A value of the biaxial strain in the (0001) plane is looked for at which the in-plane stress of Co11Pd3 (P3m1) lies within 0.8 GPa of 6.8 GPa. The calculations are done in LAMMPS with EAM. Runs are restricted to a fixed set of settings, namely -2.4, -1.2, +1.2 and +2.4 %.

A value of -8.7 GPa is found in the first run, which is made at -2.4 %.

So far the result is too low. It is known that more stretching needs more tensile stress. Accordingly, -1.2 % is tried next, and -4.0 GPa is obtained.

A linear estimate from the last two runs puts the target at about +1.6 %. Since the nearest setting that can be used is +1.2 %, the next run is made there. It gives 3.4 GPa.

The next setting is found with a straight line through the last two runs, which meets the target at about +2.3 %. At +2.4 %, the nearest setting available, a value of 6.5 GPa is obtained.

This is within the tolerance, so the search is complete.